We determine the biaxial strain in its plane at which the work function of VCl3 (single layer) reaches 5.92 eV within 0.01 eV, using PBE calculations in VASP 6.6.1. Within this study, simulations are restricted to -1.2, 0, +1.2 and +2.4 %.

Starting from 0 %, the result is 5.84 eV. The value falls short of the target. Since a single run gives no direction, we try +2.4 % next, obtaining 5.92 eV. This lies within the tolerance of the target, so the search ends after two runs.